La2O3 (Ia-3): locating a target volume per atom as a function of biaxial strain in the (111) plane

The biaxial strain in the (111) plane at which the volume per atom of La2O3 (Ia-3) reaches 18.252 Å³, within 0.020 Å³, is determined from r2SCAN+D3(BJ) calculations performed with the unnamed plane-wave code. No settings other than 0, +0.8, +1.6 and +2.4 % were available for the calculations.

An initial run at +0.8 % yields 18.419 Å³.

0 % was tried next, because the value so far was too high and stretching a crystal usually gives it more volume. It gave 18.266 Å³.

The search is concluded at 0 %, where 18.266 Å³ meets the target. Two runs were performed in total.